Target: film height of 3.08 Å for TiSe2 (single layer), within 0.01 Å. Setting to vary: biaxial strain in its plane. Calculations with PBE in CP2K. Settings are limited to -2, -1, 0, +1 and +2 %. Other values cannot be run.

Initial setting 0 %. Got 3.11 Å. Value too high so far. Direction unknown, so tried +2 %. Got 3.05 Å. From a straight line through the last two results: about +1.0 %. Nearest setting, +1 %, gives 3.08 Å. That is within the tolerance. We stop here.